# The strain normal to the plane of AlInCdO4 (R3m) as the biaxial strain in the (11-20) plane is varied

We want to know the biaxial strain in the (11-20) plane for which the strain normal to the plane of AlInCdO4 (R3m) comes to -1.013 % within 0.200 %. Calculations with PBEsol, carried out in VASP, will tell us. The calculations in this exercise can only be run at the following settings: -1.6, -0.8, +0.8 and +1.6 %.

Our first run is at -0.8 %, and it comes out at 0.958 %. Our current result is too high, and we know that a crystal that is stretched in a plane usually gets thinner across it. This tells us which side of the range to search, and the next run, with +0.8 %, gives -0.881 %. That is close enough to the target of -1.013 %, and the search stops after two runs.